## The biaxial strain in the (010) plane at which GaInSbAs (Pmm2) attains a given in-plane stress

For GaInSbAs (Pmm2), the aim is an in-plane stress of 1.65 GPa, within 0.20 GPa, by adjusting the biaxial strain in the (010) plane. Each run is calculated with PBEsol+D3(BJ) in GPAW. Runs could be performed at -1.5, -0.75, +0.75 and +1.5 % and at no other settings.

Starting at -0.75 %, the result is -0.85 GPa. It is known that more stretching needs more tensile stress. As the current value is too low, the next run uses +1.5 % and gives 1.64 GPa. This falls within the tolerance, which concludes the search.